The maximum zone-centre phonon frequency without LO shift of crystals of three elements: a search for a target value

There are 9 crystals of three elements to choose from. The aim is a maximum zone-centre phonon frequency without LO shift of 119 cm⁻¹, within 20 cm⁻¹. Candidates are calculated one after the other with SevenNet-0 in SevenNet. We already know the mean atomic mass of all candidates. It is listed below.

| candidate | mean atomic mass (u) |
|---|---|
| CoNi2Pt (P2/m) | 93 |
| Tl2SeBr6 (Fm-3m) | 107 |
| MnCdS2 (P3m1) | 58 |
| Hf2Ta5C7 (I4/mmm) | 96 |
| Mg3Zn2O5 (C2/m) | 28 |
| VSnS4 (Cmmm) | 50 |
| VCrO4 (I4_1md) | 28 |
| Co3Cu2Pt (Cmmm) | 83 |
| GaInBi2 (P4/mmm) | 151 |

For crystals of three elements, earlier results indicate that the mean atomic mass and the maximum zone-centre phonon frequency without LO shift tend to move in opposite directions. This informs which candidate to try.

1. The starting candidate is Co3Cu2Pt. The value obtained is 227 cm⁻¹.
2. This is too high. The next candidate should have a higher mean atomic mass. We take Tl2SeBr6, with a mean atomic mass of 107 u. It gives 192 cm⁻¹.
3. Too high. We move to a higher mean atomic mass and select GaInBi2, with 151 u. There the value is 80 cm⁻¹.

The search ends here without a match. The results so far, together with the rule that guided the search, place the wanted crystal at a mean atomic mass between 107 u and 151 u. None of the untried candidates lies in that range. The closest result was that of GaInBi2, at 80 cm⁻¹.